Runs with r2SCAN in the unnamed code were made to find the pressure at which TaBe2 (cubic Laves) had a density of 9.929 g/cm³, within 0.030 g/cm³. Calculations could be carried out only at 0, 3, 6, 9 and 12 GPa.

Starting at 0 GPa, the calculated value was 9.589 g/cm³. At this point the result was too low. It is known that pressure raises the density. The search therefore moved to 6 GPa, which gave 9.908 g/cm³. This was within the tolerance of the target, and the search ended after two runs.